**Selecting one of the crystals that contain aluminium by maximum zone-centre phonon frequency without LO shift**

This section searches 13 crystals that contain aluminium for one with a maximum zone-centre phonon frequency without LO shift of 385.4 cm⁻¹ within 20.0 cm⁻¹. Each candidate's maximum zone-centre phonon frequency without LO shift is calculated in turn with SevenNet-l3i5, using SevenNet 0.13.0. Earlier calculations give the following values of mean nearest-neighbour distance for the candidates.

<table>
<tr><th>candidate</th><th>structure</th><th>mean nearest-neighbour distance (Å)</th></tr>
<tr><td>Sc3AlCd2O8</td><td>R-3m</td><td>2.06</td></tr>
<tr><td>TiAlCoPt</td><td>P4mm</td><td>2.57</td></tr>
<tr><td>Y2AlGaO6</td><td>P-6m2</td><td>1.98</td></tr>
<tr><td>BaZrAl2O6</td><td>P4/mmm</td><td>2.02</td></tr>
<tr><td>AlGa5N6</td><td>Cm</td><td>1.95</td></tr>
<tr><td>Zr3Al3PdIr2</td><td>P-62m</td><td>2.70</td></tr>
<tr><td>Al5In2P7</td><td>I-4m2</td><td>2.42</td></tr>
<tr><td>Al3CoNiPt</td><td>Amm2</td><td>2.49</td></tr>
<tr><td>Zr3Al3Ag2Pd</td><td>P-62m</td><td>2.70</td></tr>
<tr><td>GaAlSb2</td><td>P-4m2</td><td>2.68</td></tr>
<tr><td>La2LuAlO6</td><td>P4/mmm</td><td>2.11</td></tr>
<tr><td>LaNb2AlO8</td><td>C2</td><td>1.94</td></tr>
<tr><td>AlCu</td><td>CsCl type</td><td>2.59</td></tr>
</table>

For crystals that contain aluminium, previous results indicate that the maximum zone-centre phonon frequency without LO shift is mostly lower where the mean nearest-neighbour distance is larger, and the search makes use of this.

The search starts with LaNb2AlO8, which gives 749.2 cm⁻¹.

The result lies above the target. The next choice, Al5In2P7, has a larger mean nearest-neighbour distance of 2.42 Å and gives 417.4 cm⁻¹.

Linear estimate from the last two results: mean nearest-neighbour distance about 2.47 Å. Closest remaining candidate: Al3CoNiPt, at 2.49 Å. Result: 374.3 cm⁻¹.

With this the search is complete after three runs: this is the crystal required.